# Solution: choosing the biaxial strain in the (111) plane that gives BaZrO3 (cubic perovskite) its wanted in-plane stress

Sought is the biaxial strain in the (111) plane that brings the in-plane stress of BaZrO3 (cubic perovskite) to -6.03 GPa, to within 0.60 GPa, as calculated with PBE in VASP. The setting must be one of -2, -1, +1 and +2 %, as no other runs are possible.

A first calculation at -1 % yields -2.94 GPa.

So far the result is too high, and more stretching needs more tensile stress. This points to -2 % as the next setting. It gives -6.02 GPa.

Here the result meets the target of -6.03 GPa within the tolerance, and the search is finished.